Matching a required band gap within a set of crystals that contain aluminium

A band gap of 0.57 eV, with a tolerance of 0.06 eV, is to be found among 12 crystals that contain aluminium. Each candidate is calculated separately with PBEsol in VASP 6.6.1.

From earlier calculations, formation energy is available for every candidate and is given in the table below.

| candidate | formation energy (eV/atom) |
|---|---|
| Al3Cu3Ir2 (C2/m) | -0.4167 |
| Al3B2As3P2 (Imm2) | -0.1374 |
| ZnAl (CsCl type) | 0.1252 |
| AlAg (WC type) | -0.0823 |
| AlIn2N3 (R3) | -0.4636 |
| ScAl6GaN8 (C2/m) | -1.2777 |
| Al4BiSb3 (Cm) | -0.0479 |
| LaYAl2Se6 (R32) | -1.2552 |
| AlInS3 (R32) | -0.8132 |
| GaAlP2 (P2/m) | -0.2801 |
| Al3InCu2Au2Te8 (C2) | -0.2401 |
| AlAu (Pnma) | -0.4306 |

The choice was guided by a trend seen in earlier results for crystals that contain aluminium: a higher formation energy mostly comes with a smaller band gap. Al3InCu2Au2Te8 was calculated first and gives 0.45 eV. To bring the result up, GaAlP2 was tried, having a lower formation energy of -0.2801 eV/atom. It gives 0.56 eV. This crystal is thus the one that was sought, found after two runs.